The goal is a mean nearest-neighbour distance of 2.59 Å for InP (zinc blende), give or take 0.01 Å. The question is what share of In replaced by Al gets there. We use PET-OMat-S calculations in UPET to find out. Runs were possible at a fixed set of settings only. These were 0, 25, 50, 75 and 100 %.

The first run is at 100 %. It gives 2.39 Å. With 75 %, the value is 2.41 Å. This setting comes next because the first run, at one end of the range, gave a value that was too low. Only one side was left to try.

That step went the right way but not far enough. So we go on to 25 %. It gives 2.47 Å. The value moved toward the target but stopped short. The next run, at 0 %, gives 2.58 Å. This is close enough to the target of 2.59 Å. The search stops after four runs.